Effective hole mass target across crystals of three elements

This search looks for a crystal among 17 crystals of three elements whose effective hole mass comes to 0.576 mₑ, to within 0.100 mₑ. Each is calculated in turn with rSCAN in VASP. All structures were relaxed with PBE before these calculations. Minimum direct gap of the candidates, from earlier calculations:

```
candidate                   minimum direct gap (eV)
NbBiO4 (Cmmm)                                 1.648
YScO3 (P3m1)                                  4.362
CsPbBr3 (cubic perovskite)                    2.145
B2PN (R3m)                                    1.536
ZnGeN2 (Pna2_1)                               2.054
NaS2N (Imm2)                                  0.977
HfTiO4 (I-4m2)                                2.808
CdPbSe2 (Pmn2_1)                              1.594
ZnSiN2 (Pna2_1)                               3.969
Si3Ge3N8 (R-3m)                               3.102
Al3InO6 (Pm)                                  2.419
AlGa3O6 (Cm)                                  3.104
GaInN2 (P3m1)                                 0.537
LiCuBr2 (P4/mmm)                              1.838
Al5As2P3 (R3m)                                2.675
ScGaN2 (P3m1)                                 2.572
Al2SbAs (R3m)                                 0.776
```

Guide for the selection: in earlier results for crystals of three elements, minimum direct gaps and effective hole masses mostly rise together.

B2PN is run first and gives 0.288 mₑ.

Result too low. Next candidate NbBiO4, minimum direct gap 1.648 eV, larger than before. Result 0.373 mₑ.

The result is below target, so ZnGeN2, with a larger minimum direct gap of 2.054 eV, is next. It gives 0.480 mₑ.

Target met. This crystal ends the search after three runs.